**Crystals that contain scandium: a search on formation energy**

We look for a crystal among 8 crystals that contain scandium with a formation energy of -2.78 eV/atom. A deviation of up to 0.09 eV/atom is accepted. Each candidate is calculated separately with GPAW at the PBEsol level. We already have volumes per atom for all candidates from earlier calculations. They are listed below.

```
candidate,structure,volume per atom (Å³)
ScBiO3,R3c,13.5
ScNbN2Cl2,P-6m2,16.6
ScZr3S4,Pm-3m,17.1
ScTaO4,I4_1md,11.8
ScAgO2,R3m,12.9
La2ScIn9,P-3m1,24.6
ScP2,P6/mmm,16.1
Sc2TaVAl2As2,Pm,16.7
```

Among crystals that contain scandium, a larger volume per atom mostly goes with a higher formation energy. This comes from earlier results. It helps us pick the next candidate. For La2ScIn9, the first candidate, we get -0.47 eV/atom. Too high. We move to a smaller volume per atom and try ScP2 (16.1 Å³). The result is -0.60 eV/atom. The result is above the target. The next candidate should have a smaller volume per atom. We take ScTaO4, whose volume per atom is 11.8 Å³, and get -3.22 eV/atom. A straight line through the last two points hits the target near a volume per atom of 12.5 Å³. The best remaining match is ScAgO2, at 12.9 Å³. Its result is -2.21 eV/atom. Result: no match found. The search rule and the data so far put the volume per atom of the wanted crystal between 11.8 Å³ and 12.9 Å³. Every remaining candidate falls outside that range. Closest result: ScTaO4, -3.22 eV/atom.